**Selecting from crystals that contain arsenic on the basis of band gap**

Among 12 crystals that contain arsenic, the aim is to find one with a band gap of 6.00 eV, within 0.10 eV, by calculating the band gap with HSE06@PBE in GPAW for one candidate after another. Prior to the calculations, PBE was used to relax the crystal structures.

Each candidate's mean atomic mass is known beforehand and appears in the table below.

| candidate | structure | mean atomic mass (u) |
|---|---|---|
| K5Sr2As3 | I4/mmm | 60 |
| Cs3SbAsCl9 | P3m1 | 65 |
| Li3AsO4 | Pnma | 20 |
| Al2AsP | Pmc2_1 | 40 |
| Li2NbAsO6 | R-3 | 28 |
| AlGaIn2As2P2 | Cm | 67 |
| Al3BAs4 | P-43m | 49 |
| GaInAsP | Pmn2_1 | 73 |
| ZnSiAs2 | I-42d | 61 |
| Cs7K5In2As6 | Pm | 90 |
| Ga10SbAsP8 | Pm | 57 |
| Al2Ga4SbAs2P3 | Cm | 58 |

Among crystals that contain arsenic, a higher mean atomic mass has mostly gone with a smaller band gap in earlier results, and this guides the search. To begin with, K5Sr2As3 is calculated and yields 0.75 eV. Since the result is too low, the next candidate has a lower mean atomic mass. This is Li3AsO4, at 20 u, and it gives 6.03 eV. The crystal thus meets the target within the tolerance, and the search ended.